# CoSi2 (fluorite): pressure required for a specified mean nearest-neighbour distance

The task is to find the pressure at which the mean nearest-neighbour distance of CoSi2 (fluorite) reaches 2.2667 Å, within 0.0030 Å. Each run is a PBEsol calculation in the unnamed code. Only the settings 0, 5, 10, 15 and 20 GPa are supported for runs.

The first run, at 0 GPa, gives 2.3003 Å. The current value is too high. Since pressure usually brings the atoms closer together, the next run uses 10 GPa, which gives 2.2650 Å. The result matches the target 2.2667 Å within the tolerance, so no further runs are needed. An interpolation between the runs puts the exact target of 2.2667 Å near 9.52 GPa.